The aim is a crystal with an elastic constant C13 of 39.2 GPa, within 5.0 GPa, chosen from 9 crystals of space group P-6m2. Candidates are calculated one by one with PET-MAD-S 1.6 in UPET 0.3.1. Earlier calculations give me the volume per atom for each candidate, as follows.

```
candidate  volume per atom (Å³)
W4MoN5                     10.1
Mo2AsP                     15.3
LiIn2TlC2                  18.4
Ba2Ag2SeC                  25.6
ZrHfMo2N4                  11.0
Ta2WN3                     10.5
CdCuPF                     17.4
Cs4PCl                     40.3
ZrHfNb2N4                  11.2
```

Among crystals of space group P-6m2, a larger volume per atom has mostly gone with a lower elastic constant C13 in earlier results, so I let that steer the search.

The first candidate is LiIn2TlC2. It gives 13.6 GPa. That is too low, so I turn to a crystal with a smaller volume per atom: Mo2AsP, at 15.3 Å³. It gives 112.4 GPa. A straight line through the last two results puts the target at a volume per atom of about 17.6 Å³. Of the crystals left, CdCuPF comes nearest, at 17.4 Å³, and it gives 35.8 GPa. This is near enough to 39.2 GPa, and I take this crystal as the one sought.